# Control of the shear modulus of GaN (wurtzite) by share of N replaced by P

Using the unnamed code with PBEsol, we search for the share of N replaced by P that brings the shear modulus of GaN (wurtzite) to 56.1 GPa within 2.0 GPa. Calculations are available only at 0, 16.7, 66.7, 83.3 and 100 %.

Starting at 100 % gives 52.4 GPa. The opening run at an extreme setting came out too low, which leaves settings on one side only. At 66.7 %, the value is 63.5 GPa. The linear estimate is about 89 %. Its nearest available setting, 83.3 %, returns 56.8 GPa. With this result within tolerance, the search for 56.1 GPa ends.